## Searching crystals of space group F-43m for a crystal with a given volume per atom

Our aim is a crystal with a volume per atom of 13.66 Å³, within 0.80 Å³, among 11 crystals of space group F-43m. We calculate candidates one after the other with PBE in VASP 6.6.1.

We already know the mean atomic mass of all candidates, as the following table shows.

| candidate | mean atomic mass (u) |
|---|---|
| InB5 | 28.1 |
| Al2C | 22.0 |
| Ru2C | 71.4 |
| La4ZnCu | 114.1 |
| Nb4C | 76.7 |
| LaTe4 | 129.9 |
| Ta2H | 121.0 |
| HfO2 | 70.2 |
| HfRu5 | 114.0 |
| BaBe4Ag | 46.9 |
| HfS4 | 61.3 |

Among crystals of space group F-43m, a higher mean atomic mass mostly goes with a larger volume per atom, according to earlier results. The search uses this to pick candidates. For HfO2, the first candidate, we get 10.60 Å³. The last value lies below the target, so the next candidate needs a higher mean atomic mass. We choose Nb4C (76.7 u), which gives 20.56 Å³. The linear estimate through the last two points is a mean atomic mass of 72.2 u. The nearest candidate still open is Ru2C, with 71.4 u. The result is 13.45 Å³. This crystal is the one the search looks for, so it ends here.